At which strain along [001] under uniaxial stress does the volume per atom of BaZrN2 (P4/nmm) reach 17.94 Å³, within 0.02 Å³? Calculations with PET-OMAD-S in UPET answer this. Runs can only be done at -1.5, 0, +1.5 and +3 %.

A first run at 0 % gives 17.85 Å³. The current result is too low, and stretching a crystal usually gives it more volume. The search therefore continues with +1.5 %, which gives 17.95 Å³. This is within the tolerance, and the search ends after two runs. Interpolated between the runs, 17.94 Å³ itself lies at about +1.35 %.